# Finding the biaxial strain in the (001) plane that gives ZrCo2Si2 (I4/mmm) a chosen volume per atom

For ZrCo2Si2 (I4/mmm), the volume per atom should reach 13.45 Å³, give or take 0.03 Å³. The setting varied is the biaxial strain in the (001) plane, and each run uses SevenNet-l3i5 in SevenNet. Runs are available only at the following settings: -2, -1, 0, +1 and +2 %.

At +1 %, the starting point, the result is 13.71 Å³.

The value so far is too high. Since stretching a crystal usually gives it more volume, the next setting to try is -1 %, and it gives 13.45 Å³.

That falls within the tolerance, which completes the search in two runs.